## Biaxial strain in the (100) plane as a means of setting the minimum direct gap of WSnO5 (Pm)

We seek the biaxial strain in the (100) plane at which the minimum direct gap of WSnO5 (Pm) equals 0.831 eV to within 0.040 eV. The calculations use MS2 as implemented in VASP 6.6.1. The calculations start from structures that had been relaxed with PBE. Runs are limited to -0.8, 0, +0.8 and +1.6 %, and no intermediate settings are available.

The first run, at −0.8 %, gives 1.603 eV. At the extreme setting used first, the value was too high. Settings on one side are therefore the only ones left, and +0.8 % was tried next. It gave 1.046 eV. The last two results define a straight line that meets the target at about +1.42 %. At +1.6 %, the nearest setting available, the value is 0.851 eV. The target value is thus reached within the tolerance, and the search ends at this point.